Al (fcc): adjusting biaxial strain in the plane normal to [001] to reach a required pressure

The task is to find the biaxial strain in the plane normal to [001] at which Al (fcc) has a pressure of 1.1 GPa, to within 0.2 GPa. Calculations with PBEsol, run in the unnamed plane-wave code, are used for this. Calculations are available only at the following settings: -3, -1.5, +2 and +2.5 %.

At -3 %, the starting point, the result is 2.8 GPa. So far the value is too high. It is known that stretching a crystal lowers the pressure in it. The search therefore moves to +2 %, with the result -1.3 GPa.

A straight line through the last two points puts the target near -0.93 %. We run at -1.5 %, the nearest available setting, and obtain 1.2 GPa. This meets the target of 1.1 GPa within the tolerance. The search is complete.

The table below lists all runs described above, in the order in which they were made.

| strain (%) | pressure (GPa) |
|---|---|
| -3 | 2.8 |
| 2 | -1.3 |
| -1.5 | 1.2 |